Sought: the pressure that brings the density of Cs2SnCl6 (Fm-3m) to 3.6 g/cm³, within 0.1 g/cm³. Each run uses PBEsol in VASP. Runs are restricted to 0, 1.5, 3, 4.5 and 6 GPa, and the search is confined to these settings.

At 1.5 GPa, the first calculation gives 3.9 g/cm³. It is known that pressure raises the density. Because the current value is too high, the next run used 0 GPa and obtained 3.6 g/cm³. That result is within the tolerance, and the search stops after two runs.